# Searching crystals that contain nitrogen for a given minimum direct gap

Which of 13 crystals that contain nitrogen has a minimum direct gap of 4.52 eV, within 0.10 eV? Candidates are calculated one by one with HSE06@PBE in GPAW 26.7.0. These calculations used structures already relaxed with PBE. Candidates with their known mean atomic mass:

| candidate | mean atomic mass (u) |
|---|---|
| Ge5SnN8 (R-3m) | 42.42 |
| HfSiGeN4 (Pm) | 47.89 |
| YGaN2 (Cm) | 46.66 |
| Y3Si6N11 (P4bm) | 29.47 |
| Si2GeN4 (Imma) | 26.40 |
| Sr2HN (R-3m) | 47.56 |
| Li16Ta2N8O (R-3) | 22.26 |
| InAlN2 (I-42d) | 42.45 |
| GaIn2N3 (Cmc2_1) | 56.90 |
| YAlIn2N4 (P3m1) | 50.19 |
| Zr3Ge3N8 (R-3m) | 43.12 |
| AlGa2BN4 (Cm) | 29.16 |
| YAl3N4 (Cm) | 28.23 |

For crystals that contain nitrogen, a higher mean atomic mass has mostly come with a smaller minimum direct gap in earlier results, and the choice uses this. The first candidate is Si2GeN4. Its minimum direct gap comes out as 3.04 eV. Too low. A crystal with a lower mean atomic mass comes next: Li16Ta2N8O, at 22.26 u. It gives 4.62 eV. The search ends here, after two runs. This crystal is the one sought.